At which biaxial strain in the (001) plane does the band gap of ZrGeO4 (I4_1/a) come to 3.42 eV, within 0.03 eV? This is determined here by calculations with LDA, carried out in GPAW. The crystal structures used here had been relaxed beforehand with r2SCAN. Runs can be performed at 0, +1.5, +3 and +4.5 %, and at no settings in between.

Starting from 0 %, the first result is 3.87 eV. The opening run sat at one end of the available settings, and the value it produced was too high. The remaining candidates all lie on one side, so +1.5 % comes next. Its result is 3.70 eV.

According to a straight line through the previous two runs, the target lies at about +4.0 %. At +4.5 %, the setting closest to this, the calculation gives 3.21 eV. A straight line through the last two runs reaches the target at about +3.2 %. The nearest available setting is +3 %, which gives 3.43 eV. That value is close enough to the target of 3.42 eV, and no further runs are needed.